Which of 15 crystals that contain tungsten has a formation energy of −0.958 eV/atom, within 0.040 eV/atom? To find out, I calculated the formation energy for one candidate at a time. I used rev-vdW-DF2 in Quantum ESPRESSO 7.5. Earlier calculations give the mean nearest-neighbour distance for every candidate. We collect them in the following table.

| candidate | mean nearest-neighbour distance (Å) |
|---|---|
| WSnTe4 (P-6m2) | 2.921 |
| WSnSe2S2 (P3m1) | 2.551 |
| ZrW2S6 (P-3m1) | 2.473 |
| NbWS4 (P-6m2) | 2.446 |
| TaNbW2S8 (P-6m2) | 2.446 |
| WS2 (CdI2 type) | 2.431 |
| ReWSe4 (P-6m2) | 2.536 |
| HfWSe4 (Cm) | 2.583 |
| W3MoTe2Se6 (P-6m2) | 2.581 |
| ReWMo2P4I4 (Pm) | 2.523 |
| W3SeS5 (Cm) | 2.430 |
| NbW3S8 (P-6m2) | 2.431 |
| WMo3Se8 (Pmm2) | 2.538 |
| WS2 (P6_3/mmc) | 2.417 |
| WAsBr (P-6m2) | 2.640 |

Among crystals that contain tungsten, a larger mean nearest-neighbour distance mostly goes with a higher formation energy. This is known from earlier results. It helps us choose the next candidate. The search begins with W3MoTe2Se6. Its formation energy is −0.428 eV/atom. The value lies above the target. A crystal with a smaller mean nearest-neighbour distance is therefore next. This is WS2 (P6_3/mmc), at 2.417 Å. The result is −0.966 eV/atom. The result lies within the tolerance. This crystal is the answer, found after two runs.